Using PET-OMAD-S in UPET, I look for the biaxial strain in the (100) plane at which LaTaSiGeO8 (I-4m2) reaches a density of 6.038 g/cm³, within 0.010 g/cm³. Runs are available at -1.5, -0.75, 0, +0.75 and +1.5 % and at no other settings.

Run one, at 0 %: 6.172 g/cm³.

So far the result is too high. Because stretching a crystal usually lowers its density, the next run used +1.5 %. It gives 6.039 g/cm³.

This meets the target within the tolerance, which ends the search after two runs.